This section determines, by PET-OMAD-S calculations in UPET, the biaxial strain in the (010) plane that brings the mean nearest-neighbour distance of AuSn4 (Ccce) to 2.8610 Å with a tolerance of 0.0005 Å. The available runs are restricted to -0.8, 0, +0.8 and +1.6 %.

At 0 %, the starting point, the result is 2.8577 Å. It is known that stretching a crystal usually moves its atoms apart. With the present value too low, the search therefore moves to +1.6 %, which returns 2.8649 Å. Fitting a straight line to the last two results puts the target at roughly +0.73 %. The closest setting that can be used is +0.8 %, and it gives 2.8607 Å. This falls within tolerance, so the search is complete after three runs.